Which of 10 crystals of space group P1 has an effective electron mass of 0.43 mₑ within 0.02 mₑ? Candidates calculated in turn with PBEsol using VASP 6.6.1.

Known values of minimum direct gap from previous calculations, per candidate:

```
candidate     minimum direct gap (eV)
HfSiGeO6                         4.54
ScGaSiGeO7                       3.85
GaIn5As2P4                       0.38
Si6Ge3Sn3N16                     2.62
Mg4ZrSi2SnN8                     2.83
Al3InB2N6                        3.38
GeSnSeS3                         1.73
Mg3ZnSi4P8                       1.53
Na2H6SeSO10                      3.93
Mg3ZnSi4As8                      1.05
```

For crystals of space group P1, earlier results give a trend: where the minimum direct gap is larger, the effective electron mass is mostly larger. The choice of candidates follows this. Mg3ZnSi4As8 first. Result 0.15 mₑ. To bring the result up, Si6Ge3Sn3N16 is calculated next, with a larger minimum direct gap of 2.62 eV. It gives 0.34 mₑ. Estimate by straight line: minimum direct gap ≈ 3.36 eV. Next Al3InB2N6 (3.38 eV): 0.42 mₑ. That meets the target of 0.43 mₑ, so this crystal is the one looked for. Stopped after three runs.